## Setting the Fermi velocity of Ta2SiGe (Pmm2) by means of strain along [010] under uniaxial stress

The target is a Fermi velocity of 7.165 ×10⁵ m/s for Ta2SiGe (Pmm2), with a tolerance of 0.010 ×10⁵ m/s. The setting varied is the strain along [010] under uniaxial stress. Each run uses PBEsol in the unnamed plane-wave code. Calculations are available only at 0, +0.5, +1 and +1.5 %.

A first calculation at 0 % yields 6.923 ×10⁵ m/s.

The first run used an extreme setting. Its value was too low. Only settings on one side remain. The next run uses +0.5 %. It gives 6.990 ×10⁵ m/s.

A straight line through the last two runs reaches the target at about +1.81 %. The nearest available setting is +1.5 %. It gives 7.167 ×10⁵ m/s.

The target of 7.165 ×10⁵ m/s is reached within the tolerance. The search ends after three runs.